## Screening of crystals that contain titanium for a wanted shear modulus

Calculations with PET-OMat-S in UPET are made for one candidate at a time, to find which of 9 crystals that contain titanium has a shear modulus of 147.03 GPa within 3.00 GPa.

For each candidate, the formation energy from earlier calculations is shown in the table.

| candidate | structure | formation energy (eV/atom) |
|---|---|---|
| Zr2Ti2VN5 | Imm2 | -1.58 |
| Ti4PdSi | P-6m2 | -0.46 |
| Ti2PdSi2 | P4/mbm | -0.80 |
| Ti3TaCo8 | R3m | -0.29 |
| Ti4ZnGeC2 | P-6m2 | -0.72 |
| TiReSnTe6 | Cm | -0.24 |
| TiGa5Fe2 | I4/mmm | -0.20 |
| Zr2Ti2CN3 | R3m | -1.55 |
| TiAl2Ag | P-6m2 | -0.21 |

Earlier results for crystals that contain titanium indicate that a higher formation energy mostly comes with a lower shear modulus, and the candidates are chosen with this in mind.

The first candidate is Ti3TaCo8, for which a shear modulus of 100.08 GPa is obtained. The value lies below the target. The next candidate, Ti2PdSi2, has a lower formation energy (-0.80 eV/atom) and yields 93.94 GPa. For Ti2PdSi2, the value departs from the target against expectation. Evidently more than the formation energy matters, and further candidates are calculated. As the value is too low, Zr2Ti2CN3 is calculated next, its formation energy being lower at -1.55 eV/atom. The result is 145.86 GPa. The target is met by this crystal, so no further candidates are examined.